Which of 12 crystals that contain zinc has a maximum zone-centre phonon frequency without LO shift of 421 cm⁻¹, within 60 cm⁻¹? To answer this, I calculated the maximum zone-centre phonon frequency without LO shift of one candidate after another with PBEsol in VASP 6.6.1. Each candidate's mean nearest-neighbour distance was already available from earlier calculations. I list them here.

| candidate | structure | mean nearest-neighbour distance (Å) |
|---|---|---|
| ZnAgH2 | P4/mmm | 1.894 |
| ZnAl2S4 | spinel | 2.343 |
| ZnAg3 | Cu3Au type | 2.828 |
| ZnO2 | Pa-3 | 1.689 |
| BaZn | CsCl type | 3.454 |
| Mg2ZnC3N6 | C2/m | 1.469 |
| Zn3CdO4 | P-43m | 2.008 |
| ZnCd3Se4 | Pm | 2.541 |
| Mg2Zn3CdO6 | Cm | 1.984 |
| Mg2ZnCdS4 | P4mm | 2.553 |
| MgZn4S5 | I-4 | 2.335 |
| HfZnAl2N4 | Pm | 1.920 |

In earlier results for crystals that contain zinc, the ones whose mean nearest-neighbour distance is larger mostly have a maximum zone-centre phonon frequency without LO shift that is lower. This trend, which I apply only within crystals that contain zinc, guided the choice.

For the first candidate, Mg2ZnC3N6, the calculation gives 2124 cm⁻¹.

Because this is too high, I picked ZnAg3 next, with a larger mean nearest-neighbour distance (2.828 Å). The calculation yields 179 cm⁻¹.

Linearly, the last two results suggest a mean nearest-neighbour distance of roughly 2.659 Å. The nearest remaining candidate, Mg2ZnCdS4 (2.553 Å), gives 319 cm⁻¹.

A straight line through the last two results puts the target at a mean nearest-neighbour distance of about 2.353 Å. Of the remaining candidates, ZnAl2S4 comes nearest (2.343 Å), and it gives 444 cm⁻¹.

This crystal is therefore the one I was looking for.